### Finding a crystal with a given minimum direct gap among crystals that contain bismuth

We search 12 crystals that contain bismuth for one with a minimum direct gap of 2.47 eV, within 0.08 eV. One candidate at a time is calculated with WC in FLEUR. The crystal structures were relaxed beforehand with a different method, r2SCAN.

We already know the mean atomic mass of each candidate. These values are listed here.

| candidate | mean atomic mass (u) |
|---|---|
| CuBiNF (P3m1) | 76.4 |
| CuBiSeO (P4/nmm) | 91.9 |
| Cs3Bi (Fm-3m) | 151.9 |
| LaAl2BiO6 (P-3m1) | 49.8 |
| ScBiO3 (R-3c) | 60.4 |
| TlBiS2 (R-3m) | 119.4 |
| NbFeBi (half-Heusler) | 119.2 |
| LiBiO3 (R-3) | 52.8 |
| Ca4Bi2O (I4/mmm) | 84.9 |
| Cs2AgBiBr6 (Fm-3m) | 106.2 |
| ScAu2BiO4 (P-3m1) | 89.0 |
| Ba2TaBiO6 (R-3) | 76.1 |

The choice is guided by earlier results for crystals that contain bismuth. In these, the crystals with a higher mean atomic mass mostly have a smaller minimum direct gap. Candidate 1 is ScAu2BiO4, with a calculated minimum direct gap of 1.83 eV. To raise the result, we choose a lower mean atomic mass. The candidate Ba2TaBiO6 (76.1 u) gives 2.54 eV. The result lies within the tolerance around the target, which makes this crystal the answer to the search.